Calculations with PET-MAD-S 1.6 in UPET are made, one candidate after another, to find which of 11 crystals that contain thallium reaches a shear modulus of 31.52 GPa within 0.70 GPa. The table below gives, for each candidate, the formation energy obtained in earlier calculations.

| candidate | structure | formation energy (eV/atom) |
|---|---|---|
| Ga2Tl2SeS3 | Pm | -0.4505 |
| TlCl | rock salt | -1.1933 |
| NaIn2TlC2 | P-6m2 | 0.7585 |
| KIn2TlC2 | P-6m2 | 0.7458 |
| TlCuSn2P4 | I-4 | -0.0609 |
| Tl2SnAs2S6 | P-3 | -0.4205 |
| TlPt5Pb | P4/mmm | -0.0431 |
| TlSiP | R3m | 0.1482 |
| TlCuSeS | P-4 | -0.3290 |
| Tl5CuSe8 | P-42m | -0.2753 |
| Li2AlTl | Heusler | -0.1438 |

Among crystals that contain thallium, a higher formation energy has generally gone together with a higher shear modulus in earlier results, and the search makes use of this.

For TlCl, the first candidate, the calculation yields 5.72 GPa. Being too low, this result points to a crystal with a higher formation energy. The choice falls on TlSiP (0.1482 eV/atom), which yields 31.96 GPa. This crystal therefore meets the requirement, and the search ends.